Share of N replaced by C needed for a chosen formation energy in Nb2N (P-31m)

Which share of N replaced by C brings the formation energy of Nb2N (P-31m) to -0.618 eV/atom within 0.020 eV/atom? Runs with PET-MAD-S 1.6 in UPET answer this. We can only run the calculations at 0, 33.3, 66.7 and 100 %.

A first calculation at 66.7 % returns -0.752 eV/atom.

That is too low. We need a second point to see the trend and choose 100 %. The result is -0.605 eV/atom. That is close enough to -0.618 eV/atom. The search stops after two runs.